Band gap among crystals that contain barium

Calculations with LAK in VASP 6.6.1 are made, one candidate after another, to find which of 13 crystals that contain barium reaches a band gap of 0.83 eV within 0.20 eV.

Listed below is the formation energy of each candidate, as found in earlier calculations.

| candidate | structure | formation energy (eV/atom) |
|---|---|---|
| BaMg2Pb | P4/mmm | −0.0462 |
| BaSnB2O6 | R-3 | −2.6958 |
| Ba2ZrHfO6 | P4/mmm | −3.7161 |
| Ba2WTeO8 | I-4 | −2.5038 |
| BaSrZrNbO6 | F-43m | −3.3271 |
| BaHf2PbO6 | P4/mmm | −3.3451 |
| Ba2AgSbO6 | I4/m | −2.0051 |
| Ba2BiSbO6 | C2/m | −2.3359 |
| BaPbPBr | Pmm2 | −1.0356 |
| BaSrW2O8 | I-4 | −2.9647 |
| BaTiS3 | P3m1 | −1.5422 |
| BaSrZrHfO6 | F-43m | −3.6952 |
| K2BaGeO4 | I-4 | −2.1855 |

The choice follows a trend seen in earlier results for crystals that contain barium, in which a higher formation energy mostly goes with a smaller band gap.

The first calculation concerns BaSnB2O6, and the result is 4.66 eV.

Being too high, this result points to a crystal with a higher formation energy. The choice falls on BaMg2Pb (−0.0462 eV/atom), which yields 0.00 eV.

As the result falls short of the target, the next candidate should have a lower formation energy. BaTiS3, with −1.5422 eV/atom, gives 0.94 eV.

This crystal is the one sought, and the search concludes after three runs.